### A screen of crystals that contain copper by Debye temperature

The search covers 10 crystals that contain copper, looking for a Debye temperature of 441 K with a tolerance of 6 K. Each candidate is calculated separately with EAM in LAMMPS.

Each candidate comes with a known mean atomic mass, listed here.

| candidate | mean atomic mass (u) |
|---|---|
| TiAlCu2 (P4/mmm) | 50 |
| Al2Ni2Cu3Ag3 (Pm) | 69 |
| Al5Cu (Pmmn) | 33 |
| Cu3AgPt2 (Pm) | 115 |
| CoCu2Ag (R-3m) | 73 |
| AlCuAg2 (C2/c) | 77 |
| Co3Ni2Cu3 (P2/m) | 61 |
| CuAg (P3m1) | 86 |
| Co5Cu (Cm) | 60 |
| Co5CuPt2 (P3m1) | 94 |

The choice is guided by earlier results for crystals that contain copper: in these, a higher mean atomic mass mostly comes with a lower Debye temperature. The search opens with Co3Ni2Cu3, at 413 K. With the result below the target, the search moves to a lower mean atomic mass and takes TiAlCu2 (50 u), which gives 310 K. TiAlCu2 does not follow the rule of thumb, since its result lies further from the target. Factors besides the mean atomic mass play a part, and the search continues. With the result below the target, the search moves to a lower mean atomic mass and takes Al5Cu (33 u), which gives 443 K. This is the crystal that matches 441 K, found after three runs.